We sought which of 13 crystals of space group I4_1/amd has a formation energy of -0.5715 eV/atom, within 0.1000 eV/atom, calculating the formation energy one candidate at a time with r2SCAN in VASP. Table entries below give the mean nearest-neighbour distance of each candidate as known from earlier calculations.

| candidate | mean nearest-neighbour distance (Å) |
|---|---|
| Al2Co | 2.4426 |
| BaLi2O2 | 1.9783 |
| YVS4 | 2.2470 |
| ThGe2 | 2.7330 |
| CaZnO2 | 2.0800 |
| HfSiO4 | 1.7036 |
| LiBiTe2 | 3.1010 |
| HfSnO4 | 1.9623 |
| HfZnN2 | 2.1793 |
| HfGeO4 | 1.8043 |
| ScInN2 | 2.2490 |
| SbO2 | 2.1279 |
| CaSi2 | 2.5560 |

In earlier results for crystals of space group I4_1/amd, crystals with a larger mean nearest-neighbour distance mostly had a higher formation energy as well, which guides the selection here.

A first calculation for HfSnO4 gives -2.6425 eV/atom.

Since the result falls short of the target, we moved to a larger mean nearest-neighbour distance and calculated ThGe2 (2.7330 Å), obtaining -0.5597 eV/atom.

Since this lies within the tolerance, this crystal is the one that was looked for, and two runs were needed in all.